Starting from 10 crystals of four elements, candidates were calculated one by one with PET-OMat-S in UPET 0.3.1 to find one with a minimum optical phonon frequency of 95.14 cm⁻¹, within 3.00 cm⁻¹. Earlier calculations had already given the bulk modulus for every candidate, as shown in the following table.

| candidate | structure | bulk modulus (GPa) |
|---|---|---|
| CrIn2FeCu4 | R-3m | 108 |
| Ti2CoCuSn2 | P3m1 | 105 |
| CaMgSi2Ge2 | R3m | 55 |
| Fe5Co3NiPt | Amm2 | 155 |
| RbK3Na4Se4 | P-43m | 20 |
| Cu3Ag7Pd2Sn4 | Pm | 85 |
| Al4SbAs2P | Cm | 64 |
| Cd5TeSe2S2 | I-4m2 | 45 |
| BaHfCCl | R3m | 67 |
| AlWCN | P3m1 | 208 |

Among crystals of four elements, a higher bulk modulus mostly went with a higher minimum optical phonon frequency in earlier results, and the search made use of this. The first candidate was CaMgSi2Ge2, with a minimum optical phonon frequency of 86.88 cm⁻¹. The result was below the target, and the next candidate was chosen with a higher bulk modulus. This was BaHfCCl (67 GPa), which gave 83.88 cm⁻¹. The result for BaHfCCl moved away from the target, against the rule of thumb, so the bulk modulus was not all that mattered. The search continued. Being too low, this pointed to a crystal with a higher bulk modulus. The choice was Cu3Ag7Pd2Sn4, with 85 GPa, and it gave 31.05 cm⁻¹. For Cu3Ag7Pd2Sn4, the value moved the wrong way despite the rule of thumb, which showed that the bulk modulus was not the only factor. The search was continued. Being too low, this pointed to a crystal with a higher bulk modulus. The choice was Fe5Co3NiPt, with 155 GPa, and it gave 96.03 cm⁻¹. This crystal satisfied the target within the tolerance, and no further candidates were checked.